This entry records a search for the thickness of a hydrogen-capped film with (110) faces at which SiC (zinc blende) has an ionisation energy of 4.978 eV, to within 0.004 eV. All runs use PBEsol+D3 in GPAW 26.7.0. All calculations start from geometries relaxed with PBEsol. Calculations could be carried out only at the following settings: 6.2, 9.2, 12.3 and 15.4 Å.

At 12.3 Å, the result was 4.989 eV. As the value is too high and the direction is not yet known, a second point was calculated at 9.2 Å. The result was 5.007 eV.

The last step went in the wrong direction. The next run was made on the other side, at 15.4 Å, and gave 4.978 eV. This result falls within the accepted tolerance around the target of 4.978 eV. No further setting was tested.

For reference, all runs are collected in the following table in chronological order.

```
thickness (Å)  ionisation energy (eV)
12.3                            4.989
9.2                             5.007
15.4                            4.978
```